The aim is to find the strain along [010] under uniaxial stress at which the density of SrZrO3 (Pnma) reaches 5.61 g/cm³, within 0.01 g/cm³. This is determined by calculations with PBEsol in Quantum ESPRESSO. Runs can be performed at -3, -2, -1 and 0 %, and at no other setting.

At 0 %, the first run yields 5.51 g/cm³. It is known that stretching a crystal usually lowers its density. As the value was too low, the search moved to -2 %, and the result was 5.57 g/cm³. From a straight line through the two latest runs, the target lies at about -3.3 %. The nearest setting available is -3 %. It gives 5.60 g/cm³. This lies within the tolerance of the target value, and the search ends here.